This search concerns 10 lead-doped crystals, of which one with a substitution energy within 0.20 eV of 6.31 eV is to be found. Each candidate is evaluated separately in the unnamed code with PBEsol.

The following values of change in volume per atom were taken from earlier calculations on the candidates.

| candidate | crystal structure | defect | change in volume (%) |
|---|---|---|---|
| Au5Sn | R32 | Pb-doped, cell of 24 atoms | 0.94 |
| Al3Pt2 | P-3m1 | Pb-doped, cell of 45 atoms | 1.58 |
| WSi2 | I4/mmm | Pb-doped, cell of 48 atoms | 2.78 |
| FeCo | CsCl type | Pb-doped, cell of 32 atoms | 2.81 |
| NiSi2 | fluorite | Pb-doped, cell of 48 atoms | 4.97 |
| Sn | diamond | Pb-doped, cell of 32 atoms | 0.58 |
| Al | I4/mmm | Pb-doped, cell of 36 atoms | 2.89 |
| NbN | NiAs type | Pb-doped, cell of 36 atoms | 2.56 |
| GaInSb2 | R3m | Pb-doped, cell of 32 atoms | 1.30 |
| InAgS2 | I-42d | Pb-doped, cell of 32 atoms | 1.40 |

In earlier results for lead-doped crystals, the change in volume per atom and the substitution energy mostly rise together: a larger change in volume per atom goes with a higher substitution energy. This trend is used in selecting the next candidate.

The search begins with Pb-doped WSi2, giving 7.71 eV. Since the value was above the target, Pb-doped NbN was tried next, with a smaller change in volume per atom of 2.56 %. The result was 6.39 eV. The result lies within the tolerance, and the crystal is taken as the one that was looked for.